Sought: which of 11 crystals of space group Imm2 has a net spin moment per atom of 0.83 μB, within 0.07 μB. The net spin moment per atom is calculated with PBE in SIESTA, one candidate at a time. Earlier calculations give the following values of density of states near the Fermi level for the candidates.

| candidate | DOS within 0.2 eV of the Fermi level (states/eV per atom) |
|---|---|
| Zn2CoTe3 | 0.314 |
| Zn2CrTe3 | 0.421 |
| ZrNb2Cr2N5 | 0.411 |
| ZrTi2TaVN5 | 0.516 |
| MnFe2Co | 0.963 |
| TiNbVN3 | 0.539 |
| YZrFe2Co2 | 0.876 |
| FeNiPt | 0.795 |
| Co4NiRh2 | 1.312 |
| Fe2CoNi | 0.975 |
| MnCoRu2 | 1.174 |

Previous results for crystals of space group Imm2 indicate that a higher density of states near the Fermi level mostly comes with a larger net spin moment per atom. Candidates were chosen with this in mind.

A first calculation, for MnFe2Co, gives 2.10 μB. Above target, so the next candidate has a lower density of states near the Fermi level: Zn2CoTe3 at 0.314 states/eV per atom, giving 0.46 μB. The last two results, joined by a straight line, point to a density of states near the Fermi level of about 0.460 states/eV per atom. Nearest among those left is Zn2CrTe3 (0.421 states/eV per atom), which gives 0.67 μB. A straight line through the last two points meets the target at a density of states near the Fermi level of about 0.503 states/eV per atom. ZrTi2TaVN5 is taken as nearest, at 0.516 states/eV per atom, and gives 0.12 μB. Contrary to the rule of thumb, the value for ZrTi2TaVN5 lies further from the target. Evidently more than the density of states near the Fermi level matters. The search proceeds. To bring the result up, YZrFe2Co2 is calculated next, with a higher density of states near the Fermi level of 0.876 states/eV per atom. It gives 0.84 μB. The crystal sought has been found.